## In2CdSe4 (I-4): the share of Se replaced by S required for a prescribed lattice parameter c

To determine at which share of Se replaced by S the lattice parameter c of In2CdSe4 (I-4) comes to 11.2658 Å (within 0.0200 Å), we performed a series of PBEsol calculations with VASP. Runs can be carried out only at 0, 25, 50, 75 and 100 %, with no intermediate settings.

Starting at 0 %, we obtain 11.5477 Å. With the first run placed at one end of the range of settings and its result too high, all remaining candidates lie on a single side. Among them, 25 % comes next, and it gives 11.4302 Å. The linear estimate based on the last two runs is about 60 %, and the closest setting that can be used, 50 %, gives 11.2752 Å. This value is within the tolerance, so the search ends after three runs.